## The density of TaW4CN4 (P-6m2) as a function of the biaxial strain in the (0001) plane

Using VASP with PBE, we search for the biaxial strain in the (0001) plane at which the density of TaW4CN4 (P-6m2) equals 14.932 g/cm³ to within 0.030 g/cm³. The settings open to us are limited to 0, +1, +2 and +3 %, so only these can be considered.

Our starting point is 0 %. There the result is 15.545 g/cm³. The result is too high. Physics helps with the next choice here: stretching a crystal usually lowers its density. Following this, we move to +2 %, which gives 15.127 g/cm³. A straight line through the last two runs reaches the target at about +2.9 %. The nearest setting available is +3 %, which gives 14.917 g/cm³. This value is close enough to the target, so the search is finished.

To close, the runs are set out below in the sequence in which they were done.

\begin{tabular}{lr}
\hline
strain (\%) & density (g/cm³) \\
\hline
0 & 15.545 \\
2 & 15.127 \\
3 & 14.917 \\
\hline
\end{tabular}